## Searching among crystals of space group R3m for a given estimated Vickers hardness

Which of 13 crystals of space group R3m has an estimated Vickers hardness of 4.6 GPa, within 0.1 GPa? To find out, the estimated Vickers hardness is calculated with GFN1-xTB in tblite for one candidate at a time.

Earlier calculations give the bulk modulus of each candidate, as listed in the following table.

```
candidate   bulk modulus (GPa)
Ga3InSbP3                 69.3
Al4GaAs4P                 65.4
Al5B2As5P2                85.3
AlGa2In2P5                70.3
Ga5SbAs2P2                60.7
In7As5P2                  56.6
Ga7As5P2                  59.6
Al4As2PN                  72.2
Si9GeSn6                  59.5
Al7As5P2                  67.9
B2PN                     213.7
Si2Ge5Sn3                 62.8
In4As3P                   55.9
```

Among crystals of space group R3m, a higher bulk modulus has mostly gone together with a higher estimated Vickers hardness in earlier results, and the search makes use of this.

We begin with In4As3P, which gives 2.4 GPa.

Being too low, the value points to a higher bulk modulus. Accordingly, AlGa2In2P5 (70.3 GPa) is calculated next, giving 4.9 GPa.

Fitting a straight line to the last two results gives about 68.6 GPa as the bulk modulus for the target. With 67.9 GPa, Al7As5P2 is the nearest candidate left, and it comes out at 4.6 GPa.

The crystal sought is therefore this one, found within the tolerance of the target after three runs.